Which of these 10 films with (10-10) faces has a work function of 4.79 eV, give or take 0.04 eV? One candidate at a time, PBEsol calculations in GPAW answer that.

Earlier calculations give the mean nearest-neighbour distance of every candidate, listed below.

```json
[
  {"candidate": "Ti2Ga(10-10)", "crystal structure": "P6_3/mmc", "film": "7.8 Å", "mean nearest-neighbour distance (Å)": 2.577},
  {"candidate": "CdNiSn2(10-10)", "crystal structure": "–", "film": "7 Å, Sn at the surface", "mean nearest-neighbour distance (Å)": 2.571},
  {"candidate": "Cu(10-10)", "crystal structure": "hcp", "film": "13.1 Å", "mean nearest-neighbour distance (Å)": 2.493},
  {"candidate": "Ge2TeS(10-10)", "crystal structure": "–", "film": "7 Å, S at the surface", "mean nearest-neighbour distance (Å)": 2.672},
  {"candidate": "Ru(10-10)", "crystal structure": "hcp", "film": "14.0 Å", "mean nearest-neighbour distance (Å)": 2.612},
  {"candidate": "Si2GeC(10-10)", "crystal structure": "P6_3mc", "film": "8.8 Å", "mean nearest-neighbour distance (Å)": 2.023},
  {"candidate": "AuS(10-10)", "crystal structure": "wurtzite", "film": "6.6 Å", "mean nearest-neighbour distance (Å)": 2.353},
  {"candidate": "CdNiSnPb(10-10)", "crystal structure": "–", "film": "7 Å, Pb at the surface", "mean nearest-neighbour distance (Å)": 2.614},
  {"candidate": "LiTiS2(10-10)", "crystal structure": "P-3m1", "film": "11.7 Å", "mean nearest-neighbour distance (Å)": 2.398},
  {"candidate": "Sc2Al(10-10)", "crystal structure": "P6_3/mmc", "film": "8.4 Å", "mean nearest-neighbour distance (Å)": 2.833}
]
```

Among films with (10-10) faces, a larger mean nearest-neighbour distance mostly goes with a smaller work function, at least in earlier results. That is a useful guide here.

Starting with AuS(10-10), the result is 5.76 eV. That is too high, so a crystal with a larger mean nearest-neighbour distance comes next: Ge2TeS(10-10), whose mean nearest-neighbour distance is 2.672 Å. It gives 4.81 eV. It falls within the tolerance, so the crystal has been found.